The task here is to find the share of Ge replaced by Si at which SrGaGeH (P3m1) has a lattice parameter a of 4.1084 Å, allowing 0.0020 Å either way. The calculations use LDA in Quantum ESPRESSO 7.5. I can only run the calculation at the following settings: 0, 33.3, 66.7 and 100 %.

My first run is at 0 %. The result is 4.1510 Å. At the extreme setting I started from, the result was too high. With just one direction left open, 33.3 % is next, and it gives 4.1382 Å.

I am moving the right way but have not arrived yet. The next run, at 66.7 %, gives 4.1237 Å. Going in the same direction, I try 100 % next, since the last step did not go far enough. It gives 4.1090 Å. That meets the tolerance, and the search is complete.